At which strain along [001] under uniaxial stress does the volume per atom of HfVO4 (Pmc2_1) come to 16.81 Å³, within 0.01 Å³? This is determined with LDA in VASP. Calculations are available for -0.5, 0, +0.5 and +1 % only.

Starting at 0 %, a value of 16.76 Å³ is obtained. It is known that stretching a crystal usually gives it more volume. As the current value is too low, +1 % is run next and gives 16.87 Å³. The target is estimated at about +0.45 % by a straight line through the last two points. A run at +0.5 %, the nearest available setting, gives 16.82 Å³. This result lies within the tolerance, so no further runs are made.